The aim is to identify, among 12 crystals of space group P-3m1, a crystal whose longitudinal speed of sound is 5.270 km/s within 0.200 km/s. Candidates are calculated sequentially with CHGNet 0.3.0, using the chgnet package.

The table below gives the known mean atomic mass of every candidate.

```
candidate,mean atomic mass (u)
La2O3,65
Mg2NbO3,32
CsScMo2O8,41
MgBe2N2,14
MnNi2O3,37
Pb3Te2Se,159
Cs3ScV2O8,48
BaCd2As2,102
Tl2SnF6,71
LiCrS2,31
Sr2MnPbO6,53
BaCd2Sb2,121
```

Earlier results show that for crystals of space group P-3m1 the longitudinal speed of sound is mostly lower when the mean atomic mass is higher. The choice of candidates follows this trend.

1. For the first candidate, Tl2SnF6, the longitudinal speed of sound comes out as 2.182 km/s.
2. As the result lies below the target, MgBe2N2 is chosen next for its lower mean atomic mass of 14 u. It yields 10.073 km/s.
3. The last two results, taken on a straight line, reach the target at a mean atomic mass of approximately 49 u. The candidate closest to this value is Cs3ScV2O8 (48 u), for which the result is 3.783 km/s.
4. A linear estimate from the last two results puts the target near a mean atomic mass of 40 u. The nearest remaining candidate is CsScMo2O8 (41 u), which yields 3.141 km/s.
5. For CsScMo2O8, the result departs from the target instead of approaching it. This indicates that the mean atomic mass does not account for everything. The search continues nonetheless. As the result lies below the target, LiCrS2 is chosen next for its lower mean atomic mass of 31 u. It yields 5.427 km/s.

This meets the target within the tolerance, and the crystal sought is thus identified.